The aim here is to find the pressure at which NaIn2AgS4 (C2/m) has a lattice parameter c of 6.3854 Å, to within 0.0040 Å, using PBEsol in Quantum ESPRESSO 7.5. The calculations are limited to a fixed set of settings, namely 0, 1, 2 and 3 GPa.

Our first run is at 0 GPa and gives 6.4595 Å. It is well established that pressure usually shortens the lattice parameters. With the current value too high, the sensible next choice is 1 GPa, and it yields 6.4347 Å.

A linear estimate from the last two results puts the target near 3.0 GPa. We therefore run at 3 GPa, the closest available setting, and obtain 6.3834 Å. With the result inside the tolerance around the target of 6.3854 Å, the search is complete.